One at a time, 12 crystals of three elements are calculated with PBEsol in VASP until one gives a transverse speed of sound of 5.60 km/s within 0.10 km/s. The table below lists the volume per atom of each candidate, known from earlier calculations.

```
candidate                  volume per atom (Å³)
KLiTe (P6_3/mmc)                          30.25
SrGeO3 (cubic perovskite)                 11.04
MgCdTe2 (P3m1)                            33.83
BNO4 (I-4)                                 8.06
TiTaMo2 (P2/m)                            15.92
In2SbP (P3m1)                             29.83
Ge2SnTe3 (P3m1)                           27.85
NaGaSe2 (R-3m)                            21.37
LuCuO3 (cubic perovskite)                 10.28
Ge5SnC6 (P31m)                            12.48
Sn2SbI (P-6m2)                            32.72
Sc2InN3 (I4/mmm)                          11.69
```

Within crystals of three elements, previous results link a larger volume per atom mostly to a lower transverse speed of sound. The next candidate is chosen with this in mind.

For In2SbP, the first candidate, the calculated transverse speed of sound is 2.08 km/s. Next is BNO4, whose volume per atom of 8.06 Å³ is smaller. Its result is 5.65 km/s. The result matches the target of 5.60 km/s, so this crystal is the one sought.